## Search over biaxial strain in the (001) plane for the volume per atom of Ge4SnSe4S (C2/m)

This search looks for the biaxial strain in the (001) plane at which the volume per atom of Ge4SnSe4S (C2/m) comes to 22.35 Å³, to within 0.02 Å³. PBEsol calculations, run in GPAW. Runs are possible only at 0, +0.5, +1 and +1.5 %.

Run 1: 0 %, result 21.89 Å³. As stretching a crystal usually gives it more volume, a value that is too low calls for a step toward +0.5 %. That run gives 22.05 Å³. Drawing a line through the last two results gives about +1.44 %. At +1.5 % the result is 22.35 Å³. This result is close enough to 22.35 Å³, and the search ends.

The table below lists every run from this entry in order of execution.

| strain (%) | volume per atom (Å³) |
|---|---|
| 0 | 21.89 |
| 0.5 | 22.05 |
| 1.5 | 22.35 |